# Finding a target mean nearest-neighbour distance for ZrTiH2 (Pm) by varying the share of Zr replaced by Hf

We want to find the share of Zr replaced by Hf at which ZrTiH2 (Pm) has a mean nearest-neighbour distance of 1.9117 Å, allowing 0.0003 Å either way. Each run is a calculation with SevenNet-l3i5 in SevenNet. Runs are available at 0, 33.3, 66.7 and 100 % and at no other settings.

To begin, we try 33.3 %. The result is 1.9125 Å. We are above the target, so we need a second point to see the trend. At 0 % we get 1.9168 Å. That was the wrong direction. Turning around, we try 66.7 % and get 1.9110 Å. No setting reaches the target within the tolerance. The target of 1.9117 Å lies between the results for the neighbouring settings 33.3 % and 66.7 %, but neither result is close enough. The closest is 66.7 %, with 1.9110 Å. A straight line between the two results reaches the target at about 51 %.